## Locating a target lattice parameter a among crystals with the antifluorite structure

Among 12 crystals with the antifluorite structure, one with a lattice parameter a of 8.6713 Å, within 0.1000 Å, is sought. The lattice parameter a is calculated for one candidate after another with CHGNet 0.3.0 in the chgnet package.

Values of the mean atomic mass are known for all candidates and are summarised below.

```
candidate  mean atomic mass (u)
Be2C                      10.01
K2Te                      68.60
Rb2Se                     83.30
Na2Se                     41.65
Mg2Cu                     37.39
K2S                       36.75
Li2S                      15.31
Rb2Te                     99.51
Li2Te                     47.16
Al2Au                     83.64
Li2O                       9.96
Li2Se                     30.95
```

The choice is guided by earlier results for crystals with the antifluorite structure, in which those with a higher mean atomic mass mostly have a larger lattice parameter a. The search starts with Na2Se, giving 6.8579 Å. As the value is too low, Rb2Se is calculated next, its mean atomic mass being higher at 83.30 u. The result is 8.1043 Å. This is too low, so a crystal with a higher mean atomic mass is taken next: Rb2Te, with 99.51 u. It gives 8.6044 Å. This crystal is therefore the one sought, and the search is ended.